Among 12 crystals that contain aluminium, a crystal is sought with a minimum direct gap of 0.54 eV, within a tolerance of 0.10 eV. The minimum direct gap of each candidate is calculated in turn with WC, using GPAW. The structures used here are those obtained from a previous relaxation with PBEsol.

The table below gives the mean atomic mass of every candidate, which is known in advance.

```
candidate           structure  mean atomic mass (u)
Cs2Al2Sb2O7             P-3m1                 51.95
AlGaCu2S4                 I-4                 44.00
AlInAs2                  P3m1                 72.91
YAlN2                    C2/m                 35.98
AlBiO3                    R3c                 56.79
AlIn2Sb3                I-4m2                103.65
AlGa5As6                   R3                 68.76
AlGa5N6                  P31m                 38.30
Al2CuAgS4                 I-4                 44.20
LaAlO3       cubic perovskite                 42.78
Zn2Al3GaO8               R-3m                 29.24
AlGaIn2O6               P-6m2                 42.23
```

Among crystals that contain aluminium, a higher mean atomic mass has in earlier results mostly gone together with a smaller minimum direct gap. The search draws on this tendency.

Zn2Al3GaO8 is calculated first and gives 3.54 eV.

Being too high, this value points to a crystal with a higher mean atomic mass. AlInAs2, with 72.91 u, is calculated next and gives 0.40 eV.

On a linear estimate, the target should be met at a mean atomic mass near 70.96 u. AlGa5As6, with a mean atomic mass of 68.76 u, is the nearest of the remaining crystals and gives 0.58 eV.

Accordingly, this is the crystal that was looked for, and no further candidates need be examined.